The task is to identify, among 9 crystals that contain germanium, a crystal whose effective hole mass equals 2.64 mₑ within 0.06 mₑ. Calculations are performed with PBE in the unnamed code for one candidate at a time.

Values of the band gap from earlier calculations are available for all candidates and are listed below.

| candidate | structure | band gap (eV) |
|---|---|---|
| Al4Ga4Si3GeO20 | P1 | 3.530 |
| SiGe4SnN8 | R3m | 1.397 |
| Si2GePb3C6 | P31m | 0.516 |
| Zn2Ge2AsP3 | C2 | 0.857 |
| Si9Ge | R3m | 0.552 |
| GePb4Te2Se3 | Cm | 0.485 |
| MgGeAs2 | Pna2_1 | 0.642 |
| Zn2SiGeAs4 | I-4 | 0.402 |
| Mg4Ti2SiGeO12 | R3 | 3.276 |

Earlier results for crystals that contain germanium show that those with a larger band gap mostly also have a larger effective hole mass, and this guides the choice of the next candidate. The calculation for Zn2Ge2AsP3, the first candidate, yields 0.15 mₑ. Because the last result is too low, we move to Al4Ga4Si3GeO20, whose band gap of 3.530 eV is larger. The calculation yields 2.64 mₑ. This crystal thus meets the target within the tolerance, which concludes the search after two runs.